The question is which of 15 crystals of three elements has a Debye temperature of 855 K, to within 20 K. We answer it with PET-OMat-S+D3(BJ) calculations in UPET, one candidate at a time. The table below lists the mean atomic mass of each candidate, which is known beforehand.

| candidate | structure | mean atomic mass (u) |
|---|---|---|
| Zn4Te3S | Cm | 84.5 |
| Hf3Si3N8 | R3 | 52.3 |
| Ge3Sn3N8 | Imm2 | 49.0 |
| KBaI3 | R-3 | 111.4 |
| HgCdSe2 | R3m | 117.7 |
| YPS4 | I-4 | 41.4 |
| In3AsP2 | Imm2 | 80.2 |
| MnHgTe2 | Cm | 127.7 |
| In7Sb3As4 | R3m | 104.9 |
| B6SbP5 | P31m | 28.5 |
| Ga2AsP | Cm | 61.3 |
| KBaI3 | Pnma | 111.4 |
| GaInAs2 | P3m1 | 83.6 |
| In4SbP3 | P-43m | 84.2 |
| Zn3HgSe4 | Cm | 89.1 |

The choice follows a trend from earlier results for crystals of three elements: those with a higher mean atomic mass mostly show a lower Debye temperature.

The search begins with In7Sb3As4, which yields 197 K. Since the result is too low, the next candidate has a lower mean atomic mass. For B6SbP5 (28.5 u), we obtain 861 K. This crystal meets the requirement, and no further candidates need checking.